The aim is a volume per atom of 13.77 Å³ (tolerance 0.04 Å³) for ZnPt (P4/mmm), to be reached by adjusting the pressure. All runs are carried out with SIESTA at the PBE level. Only the settings 0, 3, 6, 9 and 12 GPa can be used for runs.

The first run, at 0 GPa, gives 14.61 Å³. The current value being too high, the next setting is taken on the side indicated by the fact that pressure lowers the volume per atom. At 6 GPa, 14.14 Å³ is found. The last two runs, joined by a straight line, put the target at roughly 10.7 GPa. The run is made at 12 GPa, the nearest available setting, and gives 13.78 Å³. Agreement with the target within the tolerance is reached, and the search is closed, three runs having been made.